### InN (zinc blende): which share of In replaced by Al gave the longitudinal speed of sound we were after

What we set out to find was the share of In replaced by Al that brought the longitudinal speed of sound of InN (zinc blende) to 6.233 km/s within 0.200 km/s, using PBEsol calculations in the unnamed code. Only the settings 25, 50, 75 and 100 % are admissible for the calculations.

We started at 50 % and got 6.999 km/s.

Since the result was too high and one run said nothing about the direction, the next run went at 75 %. It came out at 8.289 km/s.

We drew a straight line through the last two points, which hit the target near 35 %. We ran at 25 %, the closest setting we had, and got 6.125 km/s.

That landed within the tolerance, which ended the search.

The runs we described are gathered here in the order in which we carried them out.

```
share replaced (%)  longitudinal speed of sound (km/s)
50                                               6.999
75                                               8.289
25                                               6.125
```